**Searching crystals with the wurtzite structure for a wanted minimum direct gap**

The question is which of 10 crystals with the wurtzite structure has a minimum direct gap of 0.44 eV, within 0.10 eV. The minimum direct gap is calculated with PW91 in Quantum ESPRESSO 7.5, one candidate at a time.

The volume per atom for each candidate, from earlier calculations:

| candidate | volume per atom (Å³) |
|---|---|
| AlSb | 30.019 |
| SiC | 10.517 |
| CdTe | 36.022 |
| ZnO | 12.270 |
| AlN | 10.650 |
| AlAs | 23.492 |
| GaN | 11.726 |
| BAs | 13.973 |
| InP | 26.459 |
| CdSe | 29.528 |

In earlier results for crystals with the wurtzite structure, the minimum direct gap was mostly smaller where the volume per atom was larger. I took this as the guide for the search.

For ZnO, the first candidate, the result is 0.77 eV.

Since the value is too high, the next choice is BAs, whose volume per atom is larger at 13.973 Å³. The result is 2.07 eV.

Contrary to expectation from volume per atom, the result for BAs lies further from the target. The search continues with another candidate. Since the value is too high, the next choice is InP, whose volume per atom is larger at 26.459 Å³. The result is 0.45 eV.

This is the crystal in question. The search is finished after three runs.